To find which of 15 crystals of space group Pmmn reaches a mean nearest-neighbour distance of 2.719 Å within 0.040 Å, we ran PBEsol calculations in VASP, one candidate at a time.

The candidates and their already known mean atomic masses were as follows.

| candidate | mean atomic mass (u) |
|---|---|
| LiAgAsCl | 56.30 |
| LiV2O5 | 23.60 |
| HfTa3Si4 | 104.21 |
| AgAu | 152.42 |
| Hf2SiSnO8 | 52.65 |
| CdSnSbBr | 108.20 |
| CaZnO2 | 34.36 |
| PdSi | 67.25 |
| NiPdSi2 | 55.32 |
| ZrTiSi2 | 48.82 |
| ZnPbS2 | 84.17 |
| Cu2AgSn | 88.42 |
| ScGaN2 | 35.67 |
| AgPt | 151.48 |
| CuAg2Sn | 99.50 |

Earlier results for crystals of space group Pmmn showed that those with a higher mean atomic mass mostly have a larger mean nearest-neighbour distance. This guided the choice of candidates.

The search began with CuAg2Sn. Its mean nearest-neighbour distance was 2.833 Å. Too high. The next candidate, ZnPbS2, had a lower mean atomic mass of 84.17 u and came out at 2.554 Å. A linear estimate gave about 93.24 u for the mean atomic mass. The closest candidate left was Cu2AgSn, with 88.42 u, and it came out at 2.699 Å. This crystal met 2.719 Å, which ended the search after three runs.